To find which of 11 crystals of space group R3m has an elastic constant C12 within 3 GPa of 35 GPa, I calculated the candidates in turn with MACE-MPA-0, using MACE 0.3.16. For each candidate, the mean nearest-neighbour distance is known from calculations done before:

| candidate | mean nearest-neighbour distance (Å) |
|---|---|
| MnFe2Co2NiPdPt | 2.53 |
| Al2Cd3O6 | 2.04 |
| LaLuBiSb | 3.14 |
| TiTaC | 2.14 |
| AlGa2InSb4 | 2.70 |
| Al3B2As3P2 | 2.21 |
| Si6Ge3SnC4 | 2.12 |
| In4BiSbP2 | 2.66 |
| Zn4SnO5 | 2.03 |
| YCuSeO | 2.27 |
| ZrRuSn2O6 | 2.09 |

For crystals of space group R3m, previous results suggest that a larger mean nearest-neighbour distance tends to mean a lower elastic constant C12, and I picked candidates accordingly. The first candidate was LaLuBiSb. Its elastic constant C12 is 31 GPa. Too low. Next I took AlGa2InSb4, whose mean nearest-neighbour distance is smaller (2.70 Å), and got 31 GPa. As the last result was too low, the search moved to a smaller mean nearest-neighbour distance and took In4BiSbP2 (2.66 Å), giving 35 GPa. So this is the crystal I was looking for, and I stopped after three runs.